Among 12 crystals that contain magnesium, one is sought whose minimum direct gap equals 4.44 eV to within 0.10 eV. Calculations with r2SCAN in the unnamed code are made for a single candidate at a time. The mean nearest-neighbour distance of each candidate is known from earlier calculations and is listed below.

```
candidate            mean nearest-neighbour distance (Å)
Mg2GeSnS6 (R3)                                     2.454
Mg2Cd3Te5 (R3m)                                    2.818
MgCd3Se2S2 (Cmm2)                                  2.527
MgZr2PbS6 (Pmm2)                                   2.447
Mg3Zn3SeS5 (P3m1)                                  2.379
Mg2Cd3Te3Se2 (Cm)                                  2.684
Mg2Zn2CdTe5 (I-4m2)                                2.722
Mg2SnO4 (Pbam)                                     2.029
Ca2MgS3 (Cc)                                       2.546
Ca3MgO4 (P4/mmm)                                   2.235
Mg2SiSnO6 (R3)                                     1.877
MgSb2O6 (P4_2/mnm)                                 1.991
```

The choice is guided by earlier results for crystals that contain magnesium, in which a larger mean nearest-neighbour distance usually accompanies a smaller minimum direct gap.

1. First to be calculated is Mg2Zn2CdTe5, with a minimum direct gap of 1.89 eV.
2. Since the result is below the target, MgSb2O6 is chosen next for its smaller mean nearest-neighbour distance of 1.991 Å. Its result is 2.12 eV.
3. The value falls short of the target, so the next candidate should have a smaller mean nearest-neighbour distance. Mg2SiSnO6, at 1.877 Å, gives 4.49 eV.

That matches the target of 4.44 eV to within tolerance, so this crystal is the one sought, found after three runs.